The task is to find, among 16 crystals that contain cadmium, a crystal whose mean nearest-neighbour distance is 2.31 Å, with a tolerance of 0.04 Å. Each candidate is calculated in turn using SevenNet-0 in SevenNet. The mean atomic mass is already known for every candidate and is listed in the table below.

```
candidate	mean atomic mass (u)
Cd2SeS (R-3m)	84.0
Mg3CdO4 (P3m1)	31.2
VCdAgO4 (Pnma)	47.9
Ti2CdSnO6 (R3)	42.3
Mn3CdTe4 (R3m)	98.5
Zn3CdSe4 (Pm)	78.1
ZnCdSiO4 (Imma)	38.6
Sc2Al3InCd3O12 (Cm)	38.8
ZnCdTe2 (R-3m)	108.2
Zn2Ga2CdGeO8 (Cm)	41.7
ZnCd2TeSeS (Pmm2)	88.1
Sc2CdS4 (spinel)	47.2
CdPb2F6 (I4/mmm)	71.2
Cs2CdPbBr3Cl3 (Pmmm)	93.1
AlInCd3O6 (R3m)	52.3
ZnCdO2 (P4/mmm)	52.4
```

For crystals that contain cadmium, previous results indicate that the mean nearest-neighbour distance is mostly larger where the mean atomic mass is higher. The search makes use of this when choosing the next crystal.

1. We start with Ti2CdSnO6. Its mean nearest-neighbour distance is 1.98 Å.
2. Since the value falls short of the target, the next candidate should have a higher mean atomic mass. This is CdPb2F6, at 71.2 u, which yields 2.32 Å.

That matches the target, 2.31 Å, and the search ends here.